Calculations with PBE in the unnamed plane-wave code determine the volume per atom of 10 crystals of space group C2/c, one at a time, until one comes to 15.4 Å³, within 1.0 Å³. The table lists the known mean atomic mass of every candidate.

| candidate | mean atomic mass (u) |
|---|---|
| I | 126.90 |
| Sb | 121.76 |
| CsCuS2 | 65.14 |
| Mg5Se2 | 39.92 |
| S | 32.06 |
| MoS2 | 53.36 |
| Rb | 85.47 |
| TeO | 71.80 |
| NaH3 | 6.50 |
| LiH | 3.97 |

Earlier results for crystals of space group C2/c show that those with a higher mean atomic mass mostly have a larger volume per atom. This trend guided the choice of candidates. A first calculation for Mg5Se2 yields 22.3 Å³. This is too high, so a crystal with a lower mean atomic mass is next: NaH3, at 6.50 u. It gives 15.5 Å³. The search ends with this crystal, which meets the target of 15.4 Å³ after two runs.